Locating the biaxial strain in the (100) plane at which SiO2 (rutile) attains a given mean nearest-neighbour distance

At which biaxial strain in the (100) plane does the mean nearest-neighbour distance of SiO2 (rutile) come to 1.7618 Å, to within 0.0010 Å? This question is addressed through PET-OMAD-S+D3(BJ) calculations carried out in UPET 0.3.1. The available settings are limited to -1, -0.5, 0, +0.5 and +1 %, and calculations at intermediate values are not possible.

The initial run was made at +0.5 % and produced 1.7668 Å. The value obtained so far is too high. Since stretching a crystal usually moves its atoms apart, the next run was made at 0 %, which gives 1.7615 Å. This value agrees with the target of 1.7618 Å within the tolerance, and the search ends here.